This entry tracks a search for the strain along [010] under uniaxial stress that brings the density of Ga3InAs3P (Pmm2) to 5.09 g/cm³, within 0.01 g/cm³, using PET-OMAD-S calculations in UPET 0.3.1. Calculations are available only at the following settings: -3, -1.5, 0, +1.5 and +3 %.

The first run, at 0 %, gives 5.15 g/cm³. The value so far is too high. Since stretching a crystal usually lowers its density, the next setting to try is +1.5 %, which gives 5.12 g/cm³.

From the last two runs, a linear estimate places the target at about +3.0 %. At +3 %, the closest available setting, the result is 5.09 g/cm³. The search is finished: the result lies within the tolerance, reached in three runs.

The runs described in this entry are summarised below, in the order in which they were run.

| strain (%) | density (g/cm³) |
|---|---|
| 0 | 5.15 |
| 1.5 | 5.12 |
| 3 | 5.09 |